Calculations with PBE in FLEUR MaX-R8.1 serve to find the strain along [1-100] under uniaxial stress at which the minimum direct gap of WMoS4 (P-6m2) equals 1.45 eV within 0.01 eV. The crystal structures had been relaxed beforehand with PBE+D3(BJ). Calculations are available only at -2, -1, 0, +1 and +2 %.

At 0 %, the first run yields 1.55 eV. Since the value is too high and one run leaves the direction open, the next run is at −2 %, giving 1.64 eV.

A linear estimate from the last two runs puts the target near +2.2 %. The closest setting available is +2 %, which gives 1.45 eV. The result meets the target of 1.45 eV within the tolerance, so the search stops here.

All runs are collected in the table below, in chronological order.

| strain (%) | minimum direct gap (eV) |
|---|---|
| 0 | 1.55 |
| −2 | 1.64 |
| 2 | 1.45 |